Share of Sb replaced by Bi as a means to set the band gap of Sb2Se3 (single layer)

The target is a band gap of 0.52 eV ± 0.02 eV for Sb2Se3 (single layer). The required share of Sb replaced by Bi is found from PBEsol runs in GPAW. The accessible settings are restricted to 0, 16.7, 66.7, 83.3 and 100 %.

At 100 %, the result is 0.82 eV. An end setting was tried first, and its result exceeded the target. Settings on one side are left, so 83.3 % is run next, yielding 0.71 eV. The last two results, joined by a straight line, meet the target near 54 %. At 66.7 %, the closest available setting, the value is 0.61 eV. The last step did not go far enough. The next run, at 16.7 %, gives 0.53 eV. This satisfies the tolerance, and the search is complete after four runs.